For Si6Ge5Sn (P3m1), the task is to tune the strain along [0001] under uniaxial stress until the volume per atom is 22.579 Å³ to within 0.030 Å³. The calculations were done with PET-OMat-S in UPET 0.3.1. Keep in mind that runs are only possible at -2, -1, 0, +1 and +2 %, so the answer has to be one of those settings.

Starting at 0 %, the result is 22.867 Å³. The current value is too high, and stretching a crystal usually gives it more volume. That makes −1 % the sensible next step. It gave 22.721 Å³. A straight line through the last two runs hits the target at about −2.0 %. The nearest setting available is −2 %, which gives 22.582 Å³. This one is inside the tolerance, which ends the search.